Screening crystals of space group R3 for a given elastic constant C44

This section looks for an elastic constant C44 of 37.35 GPa, within 2.00 GPa, among 10 crystals of space group R3. We compute the elastic constant C44 of each candidate separately, with PBE in Quantum ESPRESSO.

For each candidate, the mean nearest-neighbour distance is known from earlier work. The table collects these results.

```json
[
  {"candidate": "ScAl5N6", "mean nearest-neighbour distance (Å)": 1.919},
  {"candidate": "Li2TaSbO6", "mean nearest-neighbour distance (Å)": 1.983},
  {"candidate": "ScGaIn2O6", "mean nearest-neighbour distance (Å)": 2.050},
  {"candidate": "Al3GaS6", "mean nearest-neighbour distance (Å)": 2.396},
  {"candidate": "ScGa3O6", "mean nearest-neighbour distance (Å)": 1.963},
  {"candidate": "ScIn3O6", "mean nearest-neighbour distance (Å)": 2.124},
  {"candidate": "ScGa2InO6", "mean nearest-neighbour distance (Å)": 1.987},
  {"candidate": "Ti2AlCuO6", "mean nearest-neighbour distance (Å)": 1.911},
  {"candidate": "ScAl2BiO6", "mean nearest-neighbour distance (Å)": 1.973},
  {"candidate": "Al5GaN6", "mean nearest-neighbour distance (Å)": 1.908}
]
```

The choice follows a trend seen in earlier results for crystals of space group R3. Those with a larger mean nearest-neighbour distance mostly have a lower elastic constant C44. First comes Al5GaN6. Its result is 105.71 GPa. Too high. The next candidate should have a larger mean nearest-neighbour distance. Al3GaS6, at 2.396 Å, gives 37.97 GPa. This meets the target of 37.35 GPa, so the search ends here.